**Screening crystals of space group R3 for a target effective hole mass**

The question is which of 8 crystals of space group R3 reaches an effective hole mass of 1.809 mₑ within 0.060 mₑ. Calculations with PBEsol in GPAW 26.7.0 address one candidate at a time. The table below lists the minimum direct gap of every candidate, taken from earlier calculations.

```
candidate  minimum direct gap (eV)
ZnCdGe2O6                     2.04
MgZn5Te6                      1.31
MgZn5Se6                      1.42
ScAl2InO6                     3.49
Ag6AsPS6                      1.48
Al2GaInO6                     3.29
MgZn5O6                       1.10
Mg2TiSnO6                     3.23
```

The choice relies on earlier results for crystals of space group R3: where the minimum direct gap is larger, the effective hole mass is mostly larger.

Candidate 1, MgZn5Te6: effective hole mass 0.252 mₑ.

The value is too low. Al2GaInO6, with a larger minimum direct gap of 3.29 eV, comes next and gives 1.865 mₑ.

This is the crystal that was sought. The search ends.